# Selecting from crystals that contain gallium by band gap

The target is a band gap of 1.293 eV, with a tolerance of 0.100 eV. We compute candidates from 11 crystals that contain gallium one after the other, using G0W0@PBE in VASP. Before these calculations, we relax the crystal structures with PBEsol.

Each candidate comes with a known mean atomic mass, as listed here:

| candidate | structure | mean atomic mass (u) |
|---|---|---|
| GaAl3As4 | P-4m2 | 56.29 |
| Ga4In2As3P3 | Cm | 68.85 |
| ScAl3Ga2N6 | Cm | 29.12 |
| Sc4AlGaN6 | Cm | 30.05 |
| AlGaInN3 | P2_1 | 42.26 |
| ScGaSb2 | P3m1 | 89.55 |
| GaInP2N4O2 | P1 | 33.45 |
| GaAlN2 | P4/mmm | 31.18 |
| AlGaIn2As2P2 | Pmm2 | 67.27 |
| AlGaIn2SbAs3 | Pmm2 | 84.11 |
| YAlGaInN4 | Cm | 44.56 |

Among crystals that contain gallium, a higher mean atomic mass has mostly gone together with a smaller band gap in earlier results, and the search makes use of this.

We begin with ScGaSb2 and find 1.053 eV. Since the result is too low, we go to a lower mean atomic mass: Ga4In2As3P3, at 68.85 u, gives 1.245 eV. That is within the tolerance, so the search has found its crystal.